The goal was to identify which of 11 crystals that contain magnesium has a minimum direct gap of 5.13 eV to within 0.10 eV. For this purpose, the minimum direct gap was calculated with mBJ in VASP, one candidate after another. All calculations were performed on structures that had previously been relaxed with r2SCAN. Each candidate's mean atomic mass was known beforehand and is given in the table below.

| candidate | structure | mean atomic mass (u) |
|---|---|---|
| MgZrS3 | Cm | 42 |
| Mg4Zn3O7 | R-3m | 29 |
| MgS | R3m | 28 |
| MgScGaO4 | R3m | 29 |
| CaMgNCl | I-4m2 | 28 |
| Mg7ZnO8 | P2/m | 23 |
| MgZnCd2S4 | P3m1 | 55 |
| MgZnCdO3 | Cmc2_1 | 42 |
| Mg2Zn2CdO5 | R3m | 37 |
| Mg5TeSe4 | I-4m2 | 57 |
| Mg4ZnCdO6 | P-3m1 | 31 |

For crystals that contain magnesium, a higher mean atomic mass has mostly been found alongside a smaller minimum direct gap in earlier results, which informed the order in which candidates were examined. The initial calculation, for Mg5TeSe4, gives 3.26 eV. This is below the target, so we turned to a crystal with a lower mean atomic mass, namely MgZrS3 (42 u), which gives 0.87 eV. Contrary to the rule of thumb, the result for MgZrS3 moved away from the target, indicating that the mean atomic mass is not the sole factor, and the search continued with the remaining candidates. As the value lies below the target, the search continued with Mg7ZnO8, which has a lower mean atomic mass of 23 u and gives 5.75 eV. The value exceeds the target, and we therefore selected MgS, whose mean atomic mass of 28 u is higher. Its calculation gives 5.09 eV. The crystal thus meets the target of 5.13 eV within the tolerance and is the one the search was aimed at.